## Matching a chosen change in volume per atom within a set of point defects in crystals that contain oxygen

We want to find, among 10 point defects in crystals that contain oxygen, one with a change in volume per atom of 3.4 % give or take 0.3 %. Each candidate is calculated in turn using ABINIT 10.8.3 with PBE.

From earlier calculations, the distance to the site's neighbours of every candidate is already known:

| candidate | crystal structure | defect | mean distance to neighbours (Å) |
|---|---|---|---|
| SnO2 | P4_2/mnm | Bi-doped, cell of 24 atoms | 2.2052 |
| Ba2ZrTiO6 | Fm-3m | 16.7% N | 2.1248 |
| MgAlGaO4 | R3m | 25% N | 2.0532 |
| CdO | wurtzite | 25% Ag, −1% biaxial strain in the (0001) plane | 2.2037 |
| Ta2O5 | Cmmm | 20% N | 2.0873 |
| Li2NbBiO6 | R-3 | W-doped, cell of 40 atoms | 1.9381 |
| MgZn3O4 | Pm | 12.5% N | 1.9776 |
| TiSiO4 | Pmn2_1 | 12.5% As | 2.5232 |
| MgZnO2 | P4/mmm | 25% In | 2.2420 |
| PbTiO3 | P4mm | 25% Al | 1.8058 |

In earlier results for point defects in crystals that contain oxygen, the change in volume per atom was mostly larger where the distance to the site's neighbours was larger. We use that to pick the next candidate.

First up is W-doped Li2NbBiO6. The calculation gives a change in volume per atom of 0.8 %.

That is too low, so we move to a crystal with a larger distance to the site's neighbours: MgAlGaO4 with 25% N, at 2.0532 Å. It gives 3.4 %.

This is the crystal we were looking for, and the search ends here.